The aim is to find the share of Ba replaced by Sr at which the formation energy of Ba3Si6N2O12 (P-3) reaches −2.782 eV/atom within 0.002 eV/atom. Each run uses PBEsol in VASP 6.6.1. Only the settings 0, 33.3, 66.7 and 100 % are available for calculation.

The first run, at 0 %, gives −2.796 eV/atom. At the starting setting, which lies at one end of the range, the value came out too low. All remaining candidates lie on one side of this setting. Of these, 33.3 % was run next. Its result is −2.783 eV/atom. This result matches the target of −2.782 eV/atom within the tolerance. The search ends here, after two runs.